## Candidates from films with (001) faces for a required ionisation energy

The task is to pick out, from 9 films with (001) faces, a crystal whose ionisation energy is 7.4 eV within 0.1 eV. Candidates are run one after another with PBEsol in SIESTA 5.4.2. Previously calculated band gap per candidate:

| candidate | crystal structure | film | band gap (eV) |
|---|---|---|---|
| TaAgS3(001) | Pnma | 6.1 Å | 0.49 |
| TaCuS3(001) | Pnma | 11.7 Å | 0.40 |
| HfO2(001) | Pbca | 15.1 Å | 3.26 |
| Al2Ga2SiO8(001) | C2/m | 22.4 Å | 1.70 |
| SrMgO2(001) | Pnma | 10.8 Å | 3.00 |
| ZnP2(001) | P4_12_12 | 9.2 Å | 1.47 |
| ZrSiO4(001) | I4_1/a | 10.5 Å | 4.05 |
| LuNbO4(001) | P2/c | 5.2 Å | 3.90 |
| NaClO4(001) | Cmcm | 3.6 Å | 5.79 |

Past results for films with (001) faces: where the band gap is larger, the ionisation energy is mostly higher too. Choosing candidates on that basis.

1. Run 1: LuNbO4(001), with an ionisation energy of 7.2 eV.
2. Result below target. Next candidate ZrSiO4(001), whose band gap of 4.05 eV is larger. It gives 7.4 eV.

This crystal meets the target of 7.4 eV. Search ended after two runs.